# Search over pressure for a chosen mean nearest-neighbour distance of AlN (wurtzite)

Target: a mean nearest-neighbour distance of 1.8833 Å for AlN (wurtzite), within 0.0010 Å. Setting varied: pressure. Each run is calculated with PBEsol in VASP 6.6.1. Runs are available only at the following settings: 0, 2.5, 5 and 10 GPa.

At 0 GPa, the first run yields 1.8915 Å.

The result is too high, and because pressure usually brings the atoms closer together, the search moves to 5 GPa. This run gives 1.8766 Å.

The linear estimate from the last two runs is about 2.8 GPa. The run at 2.5 GPa, the closest available setting, gives 1.8838 Å.

This is within the tolerance of the target, and the search ends after three runs.